This brief records a search among 9 crystals of space group R3m for an effective electron mass of 0.079 mₑ (tolerance 0.009 mₑ). Each candidate is calculated in turn with Quantum ESPRESSO at the PBEsol level.

Earlier calculations provide the minimum direct gap for every candidate, as given in the following table.

```
candidate,minimum direct gap (eV)
CuTeCN,1.52
Zn4Te3Se,0.64
Al3Ga5As4P4,0.94
Al3GaAs2P2,1.58
Si7Ge,1.25
CaAlInO4,2.46
Na2Li2TeO,0.95
MgCd3Se2S2,0.79
Zn4CdSe5,0.78
```

For crystals of space group R3m, previous results indicate that the effective electron mass is mostly larger where the minimum direct gap is larger. The choice of candidates is guided accordingly.

The search starts with Na2Li2TeO, and the result is 0.266 mₑ.

Since the value exceeds the target, the next candidate has a smaller minimum direct gap. This is Zn4CdSe5 (0.78 eV), which yields 0.079 mₑ.

With this result inside the tolerance, the crystal is identified and the search stops.